This search covers 9 crystals that contain arsenic. The target is a minimum optical phonon frequency of 69 cm⁻¹, within 2 cm⁻¹. r2SCAN calculations in the unnamed plane-wave code are run for one candidate at a time. For each candidate, the volume per atom is already available from earlier calculations. These values are collected in the following table.

```
candidate   structure  volume per atom (Å³)
Ga3InAs4         Amm2                 24.16
Al5AsP4          Imm2                 21.00
Al2Ga3As5        Imm2                 22.81
GaIn3As4          R3m                 27.07
ZrHfAsC          P3m1                 16.20
AlInAsP           R3m                 24.26
Al5SbAs3P         R3m                 23.62
Al7Sb2As4P        R3m                 24.31
B7Sb2As2P3        R3m                 14.04
```

For crystals that contain arsenic, earlier results link the volume per atom and the minimum optical phonon frequency. Where the volume per atom is larger, the minimum optical phonon frequency is mostly lower. This guides the selection. First, Ga3InAs4 is calculated. The result is 49 cm⁻¹. Too low, so we move to a smaller volume per atom. The candidate is Al5AsP4, at 21.00 Å³. The calculation yields 96 cm⁻¹. A straight line through the last two results puts the target at a volume per atom of about 22.82 Å³. Of the crystals left, Al2Ga3As5 comes nearest with 22.81 Å³, and it gives 69 cm⁻¹. The tolerance is met by this crystal. The search took three runs in total.